### Tuning the ionisation energy of ZnGeN2 (Pna2_1) by thickness of a film with (100) faces

We seek the thickness of a film with (100) faces that brings the ionisation energy of ZnGeN2 (Pna2_1) to 5.58 eV, within 0.01 eV, using PBEsol calculations in VASP. Runs can be made only at 5.4, 8.2, 10.9 and 13.6 Å.

At 5.4 Å, the first run gives 5.73 eV. Since the first run already sat at an end of the range and came out too high, every remaining candidate lies on one side of it. Next: 8.2 Å. Result: 5.58 eV. This is close enough to the target, and the search ends here after two runs.